## A target longitudinal speed of sound among crystals that contain hafnium

This section searches 9 crystals that contain hafnium for a longitudinal speed of sound of 5.644 km/s, with a tolerance of 0.100 km/s. Each candidate is calculated in turn with PBE using VASP.

Earlier calculations give the volume per atom of each candidate, listed in the following table.

| candidate | structure | volume per atom (Å³) |
|---|---|---|
| HfMn | WC type | 17.898 |
| Hf2TiSi3C6 | P31m | 12.746 |
| HfGeO4 | P2/c | 12.483 |
| HfTaNbC3 | I4mm | 11.631 |
| HfTi2Si3C6 | P31m | 12.247 |
| HfGeO4 | Cmmm | 11.263 |
| ZrHfTiSiO8 | I-4m2 | 11.775 |
| HfGeN2O | Cc | 17.471 |
| Sr2HfPbO6 | Fm-3m | 14.870 |

Among crystals that contain hafnium, a larger volume per atom mostly goes with a smaller value of longitudinal speed of sound, according to earlier results. The search makes use of this. The first candidate is HfMn, with a longitudinal speed of sound of 3.533 km/s. The result lies below the target. The search therefore moves to Hf2TiSi3C6, whose volume per atom is smaller at 12.746 Å³, and obtains 6.546 km/s. The last two results, joined by a straight line, point to a volume per atom of about 14.288 Å³. Sr2HfPbO6, with 14.870 Å³, is the closest remaining candidate and gives 5.601 km/s. With this result the search for a crystal matching 5.644 km/s is complete.